To locate the share of I replaced by Br giving a volume per atom of 37.12 Å³ (within 0.40 Å³) for CsRbSnI6 (F-43m), a series of PBEsol calculations was run in GPAW. The grid of settings comprised 0, 33.3, 66.7, 83.3 and 100 % only.

A first calculation was made at 33.3 % and gave 39.96 Å³. Since the value was above the target and one run gave no indication of direction, a second calculation was performed at 0 %, yielding 42.37 Å³.

According to a linear estimate based on the last two runs, the target lay at about 73 %. The next run was therefore made at 66.7 %, giving 37.23 Å³. The value was within the tolerance, and the search was complete after three runs.